The volume per atom of Ge (diamond) should come to 23.5 Å³, within 0.1 Å³. The biaxial strain in the (111) plane that achieves this is sought with PBEsol in VASP. At 0, +1, +2 and +3 % a run is possible, and at no other setting.

Run one: 0 %, giving 22.8 Å³. Current value: too low. It is known that stretching a crystal usually gives it more volume. Accordingly, +1 % comes next and gives 23.2 Å³. The last two results, joined by a straight line, point to about +1.8 %. At +2 %, the closest setting, the value is 23.5 Å³. Close enough to 23.5 Å³. The search stops after three runs.